**Setting the strain along the line at right angles to a shortest lattice vector under uniaxial stress for a given minimum direct gap of CaCdCl4 (single layer)**

It is to be determined at which strain along the line at right angles to a shortest lattice vector under uniaxial stress a minimum direct gap of 5.51 eV ± 0.01 eV is obtained for CaCdCl4 (single layer). HSE06 calculations are run in VASP for this. All structures had been relaxed beforehand, with PBE. Runs can be performed at the following settings only: -3, -1.5, 0, +1.5 and +3 %.

A first run at 0 % gives 5.55 eV. Too high a value is found, but one run does not show the direction. A second run at −3 % gives 5.60 eV.

About +2.4 % is obtained as a linear estimate from the last two runs. +3 % is the nearest setting available, and 5.47 eV is found there. Linear estimation from the last two runs points to about +1.2 %, so +1.5 % is used as the nearest setting. This yields 5.52 eV. The result lies close enough to the target, and no further runs are needed. In total, four runs were made.